# Selecting from crystals that contain antimony by shear modulus

Task: among 16 crystals that contain antimony, find one whose shear modulus is 129.87 GPa, within 4.00 GPa. The shear modulus comes from PBEsol calculations in the unnamed code, done one at a time.

The formation energy of each candidate is known from earlier calculations:

| candidate | structure | formation energy (eV/atom) |
|---|---|---|
| MgSb2O6 | P4_2/mnm | −1.81 |
| LaAl2SbO6 | P4/mmm | −2.67 |
| In5Sb2P3 | I-4m2 | −0.11 |
| AlGa3SbAsP2 | Pmm2 | −0.30 |
| Al3InSbAsP2 | Pmm2 | −0.32 |
| Al2GaInSb2AsP | Cm | −0.20 |
| In3Sb2P | P3m1 | −0.07 |
| Al5Sb3As2 | Imm2 | −0.23 |
| In7Sb3As4 | R3m | −0.12 |
| In7Au4Sb | P-43m | −0.22 |
| AgSbS | Pnma | −0.07 |
| Al3InSb3As | R3m | −0.15 |
| Na4Mg4Sb3P | Cm | −0.35 |
| Ba2AlSbO6 | P4/mmm | −2.50 |
| ScPdSb | half-Heusler | −1.07 |
| Sr2NiCuSb2 | P-6m2 | −0.67 |

Among crystals that contain antimony, a higher formation energy mostly goes with a lower shear modulus, according to earlier results. The search uses this as a guide.

1. The first calculation, for ScPdSb, gives 50.99 GPa.
2. The value lies below the target, so the next candidate needs a lower formation energy. LaAl2SbO6, with −2.67 eV/atom, gives 127.38 GPa.

That settles it: this is the crystal that was looked for.